Among 13 crystals of four elements, I looked for one with a band gap of 6.4 eV to within 0.1 eV. The calculations were done with HSE06 in VASP, one candidate at a time. The crystal structures were relaxed beforehand with a different method, r2SCAN.

Here are the candidates with their mean atomic masses, which are known in advance:

| candidate | mean atomic mass (u) |
|---|---|
| YGa3Cu4O8 (C2/m) | 43 |
| AlCuSO (P2/m) | 35 |
| Mg2Al3GaO8 (R-3m) | 23 |
| Zn4PbTe4Se (R3m) | 106 |
| LaScAl2O6 (P4/mmm) | 33 |
| MnInAsSe (R3m) | 81 |
| ScNbPb2O6 (P4/mmm) | 65 |
| CdAg2GeTe4 (I-42m) | 114 |
| ScAl2GaSe6 (R3) | 64 |
| MgCu2SnS4 (I-42m) | 50 |
| LaScB2S6 (R-3) | 40 |
| Al2In3AsN4 (R3m) | 53 |
| GaCuSiSe4 (I-4) | 68 |

In earlier results for crystals of four elements, the ones with a higher mean atomic mass were mostly the ones whose band gap was smaller, and that guided the order of the search.

1. First came Zn4PbTe4Se. Its band gap came out at 1.0 eV.
2. Since the result is below the target, I moved to a lower mean atomic mass and took Mg2Al3GaO8 (23 u), which gave 6.4 eV.

Since that is close enough to 6.4 eV, this crystal is the one the search was meant to find, and the search ends after two runs.